Here is how I found the pressure at which RuPbO3 (cubic perovskite) has a density of 9.225 g/cm³, to within 0.020 g/cm³. All runs were done with MACE-MPA-0 in MACE. I should add that I can only run the calculations at 0, 2.5, 5, 7.5 and 10 GPa and at nothing in between.

The first run, at 5 GPa, gave 9.477 g/cm³. The value so far was too high, and since pressure raises the density, the next setting had to lie on the side that corrects this. I chose 2.5 GPa, which gave 9.351 g/cm³. On a straight line through the previous two points the target falls at about 0.0 GPa. Taking the nearest setting, 0 GPa, gave 9.215 g/cm³. Since this lies within the tolerance, the search was complete after three runs.